The hunt through crystals of space group P4/mmm for a given volume per atom

To find which of 10 crystals of space group P4/mmm reaches a volume per atom of 13.486 Å³, to within 0.500 Å³, the candidates go through PBEsol calculations in VASP 6.6.1 one at a time. The mean atomic masses of all candidates are known from the start:

```json
[
  {"candidate": "Y2CdHg", "mean atomic mass (u)": 123},
  {"candidate": "HgPbTeS", "mean atomic mass (u)": 142},
  {"candidate": "NbFePb2O6", "mean atomic mass (u)": 66},
  {"candidate": "Y2Sc5GaN8", "mean atomic mass (u)": 37},
  {"candidate": "Sc2MnAlC", "mean atomic mass (u)": 37},
  {"candidate": "MgPbS2", "mean atomic mass (u)": 74},
  {"candidate": "Al2CuRh3", "mean atomic mass (u)": 71},
  {"candidate": "AlCoCu2", "mean atomic mass (u)": 53},
  {"candidate": "Ba2LiGaO4", "mean atomic mass (u)": 52},
  {"candidate": "MgCdS2", "mean atomic mass (u)": 50}
]
```

The search is guided by earlier results for crystals of space group P4/mmm, in which a higher mean atomic mass usually came with a larger volume per atom.

The search starts with AlCoCu2, whose volume per atom turns out to be 11.424 Å³. The value falls short, which calls for a higher mean atomic mass. Next comes NbFePb2O6, with 66 u, and it yields 12.366 Å³. The last two results, taken along a straight line, suggest a mean atomic mass of about 81 u. Among the remaining candidates, MgPbS2 with 74 u lies closest. Its result is 22.240 Å³. A straight-line estimate from the last two runs calls for a mean atomic mass of around 67 u. Next comes Al2CuRh3, the nearest remaining candidate at 71 u, which gives 12.935 Å³. The search ends without a match. Going by the results so far and the rule that steered the search, the crystal sought should have a mean atomic mass between 71 u and 74 u, yet none of the untried candidates falls in that range. The closest result came from Al2CuRh3, at 12.935 Å³.